Which of 12 crystals of space group P4/mmm had a formation energy of -0.653 eV/atom, to within 0.100 eV/atom, was determined by calculating one candidate at a time with r2SCAN in the unnamed code. Before the search, the mean nearest-neighbour distance of each candidate was known from earlier calculations. The values were these.

```
candidate,mean nearest-neighbour distance (Å)
NbRh,2.79
Mg5ZnS6,2.57
Ca2TiPbO6,2.11
Ba2TiNbO6,2.18
VCu3,2.51
Fe4Co3Rh,2.48
Li2MgSb,3.00
Ti2CuW,2.70
InCu,2.83
Zr2TiTaN4,2.23
LiLa2MgAg4,3.13
Ba2ZrTiO6,2.19
```

Since earlier results for crystals of space group P4/mmm had mostly paired a larger mean nearest-neighbour distance with a higher formation energy, this relation was used to pick the next candidate. VCu3 was calculated first and gave 0.062 eV/atom. Since the value was above the target, the search moved to a smaller mean nearest-neighbour distance with Zr2TiTaN4, at 2.23 Å, which gave -1.668 eV/atom. From the last two results, a straight line gave a mean nearest-neighbour distance of roughly 2.39 Å for the target. Fe4Co3Rh, with 2.48 Å, was nearest among those left and gave -0.214 eV/atom. After three runs, the search was closed with no crystal found. The guiding rule and the earlier results placed the mean nearest-neighbour distance of the wanted crystal between 2.23 Å and 2.48 Å. No candidate left to try lay in this interval. The nearest value obtained was -0.214 eV/atom, for Fe4Co3Rh.